# The maximum atomic spin moment of crystals of space group P4/nmm and a search for a chosen value

Which of 9 crystals of space group P4/nmm has a maximum atomic spin moment of 3.836 μB, within 0.070 μB? To find out, we calculate the maximum atomic spin moment with PBEsol in Quantum ESPRESSO 7.5, one candidate at a time. Before starting, it helps to look at the mean nearest-neighbour distance of the candidates, which earlier calculations have already provided.

| candidate | mean nearest-neighbour distance (Å) |
|---|---|
| NaMnSb | 2.8575 |
| Co2Ni | 2.4445 |
| RbMnSb | 2.9987 |
| LaMnSi | 2.5989 |
| MnFeSb | 2.5326 |
| MnFeP | 2.2180 |
| CdCoAs | 2.5037 |
| BaCrS2 | 2.5443 |
| MnFeAs | 2.3656 |

To choose among the candidates, we relied on a trend seen in earlier results for crystals of space group P4/nmm: a larger mean nearest-neighbour distance mostly goes with a larger maximum atomic spin moment.

Our first choice is Co2Ni, with a calculated maximum atomic spin moment of 1.738 μB. That is too low. The next candidate should have a larger mean nearest-neighbour distance, so we choose RbMnSb, with 2.9987 Å, and obtain 3.808 μB. This crystal fulfils the target of 3.836 μB. It is the one we were looking for, found after two runs.